Tuning the lattice parameter c of PtSi (Pnma) by share of Si replaced by Pb

The share of Si replaced by Pb required for PtSi (Pnma) to have a lattice parameter c of 5.966 Å, within a tolerance of 0.020 Å, is found through a series of PBEsol calculations in the unnamed plane-wave code. Runs can be carried out at 0, 6.25, 12.5 and 25 %, and at no other setting.

At 25 %, the initial run gives 6.250 Å. The value from the first run, made at the end of the available range, is too high. The search accordingly moves to the settings that remain on one side, beginning with 12.5 %, which gives 6.046 Å.

The last two runs, joined by a straight line, point to roughly 7.6 %. At 6.25 %, the closest setting that can be used, the result is 5.969 Å. With the result inside the tolerance, the search is complete after three runs.